Runs with r2SCAN+D3(BJ) in VASP were made to find the pressure at which MgCdS2 (R-3m) had a minimum direct gap of 2.291 eV, within 0.007 eV. The workflow allowed runs at 0, 4, 8 and 12 GPa and at no other settings.

At 8 GPa, the first run gave 2.256 eV.
The value was below the target. Since one run gave no direction, a second run followed at 12 GPa, giving 2.294 eV.
With the result within the tolerance around the target of 2.291 eV, the search was complete after two runs.
Interpolating between the runs, exactly 2.291 eV would have been reached at about 11.68 GPa.